Among 12 bromine-doped crystals, a crystal with a change in volume per atom of 1.0 %, within 0.1 %, is sought. Candidates are calculated one after another with r2SCAN, using the unnamed plane-wave code. Values of the distance to the site's neighbours from earlier calculations are available for all candidates and are collected below.

```
candidate     crystal structure                      defect  mean distance to neighbours (Å)
Na3ClO                    Pm-3m  Br-doped, cell of 40 atoms                             3.19
MgZnSe2                    R-3m  Br-doped, cell of 52 atoms                             2.89
In4SeS3                      Pm  Br-doped, cell of 32 atoms                             2.91
Ag3AsS4                  Pmn2_1  Br-doped, cell of 32 atoms                             2.80
GeO2                   P4_12_12  Br-doped, cell of 24 atoms                             2.66
Pb4TeS3                    Amm2  Br-doped, cell of 32 atoms                             3.22
ZnS                 zinc blende  Br-doped, cell of 32 atoms                             2.67
AlN                    wurtzite  Br-doped, cell of 72 atoms                             2.45
LiH3C3N3ClO3                R3m  Br-doped, cell of 56 atoms                             2.17
CdGeP2                    I-42d  Br-doped, cell of 32 atoms                             2.81
ThN                   rock salt  Br-doped, cell of 32 atoms                             2.81
ZnHgS2                   P6_3mc  Br-doped, cell of 32 atoms                             2.83
```

Earlier results show a trend for bromine-doped crystals: those with a larger distance to the site's neighbours mostly have a smaller change in volume per atom. Candidates are chosen with this in mind.

The first crystal taken up is Br-doped In4SeS3, and its change in volume per atom is found to be −1.3 %. To bring the result up, a candidate with a smaller distance to the site's neighbours is needed. The next calculation is for Br-doped Ag3AsS4, with a distance to the site's neighbours of 2.80 Å, and gives 1.0 %. This satisfies the tolerance, so the crystal is the one sought. The search required two runs in total.